Finding the right biaxial strain in the (010) plane for a target density in Sr2ScNbO6 (Amm2)

For Sr2ScNbO6 (Amm2), I searched for the biaxial strain in the (010) plane that sets its density to 5.224 g/cm³, within 0.020 g/cm³, using PBEsol in VASP. I could only run the calculations at -3, -1.5, 0, +1.5 and +3 %, so the answer has to come from those settings.

I began with 0 %, which gives 5.125 g/cm³. So far the value was too low. It is well established that stretching a crystal usually lowers its density, so the next setting to try was -3 %, and it gave 5.326 g/cm³.

Drawing a straight line through the last two results, I expect the target near -1.5 %. I ran the closest available setting, -1.5 %, and got 5.226 g/cm³. That is close enough to the target of 5.224 g/cm³, so the search ends after three runs.